Our target is an effective hole mass of 0.88 mₑ, within 0.04 mₑ, among 11 crystals of four elements. The effective hole mass is calculated one crystal at a time with r2SCAN+D3(BJ) in GPAW. The structures used here had already been relaxed with PBE.

Earlier calculations give us the band gap of every candidate, listed below.

```
candidate,band gap (eV)
Na6SbPS8 (P-4),2.172
MgZn2CdO4 (Pm),1.148
Li4H3BrO3 (P2_1/m),5.130
Zn2CdHgS4 (P3m1),1.099
Zn2CdTeS2 (Imm2),0.955
AlGaInAs3 (Cm),0.733
MgZn2CdSe4 (P-42m),1.767
MgZn2TeS2 (Imm2),1.562
ZnBeTeSe (P3m1),1.799
Al4GaInSb6 (P3m1),0.493
Zn2BeTeS2 (Imm2),1.765
```

Among crystals of four elements, a larger band gap mostly goes with a larger effective hole mass, according to earlier results. That helps us pick the next candidate.

The first candidate, AlGaInAs3, comes out at 0.15 mₑ. That is too low, so next we take a crystal with a larger band gap: ZnBeTeSe, whose band gap is 1.799 eV. It gives 0.35 mₑ. A straight line through the last two results puts the target at a band gap of about 4.624 eV. Of those left, Li4H3BrO3 comes nearest (5.130 eV), and it gives 2.90 mₑ. The last two results, joined by a straight line, suggest a band gap of about 2.491 eV. Nearest among the rest is Na6SbPS8 with 2.172 eV, and it comes out at 1.19 mₑ. Let's close this search. Our rule and the runs so far tell us the right crystal should sit between 1.799 eV and 2.172 eV in band gap. There is no remaining candidate in that interval. Of everything we computed, Na6SbPS8 came closest, with 1.19 mₑ.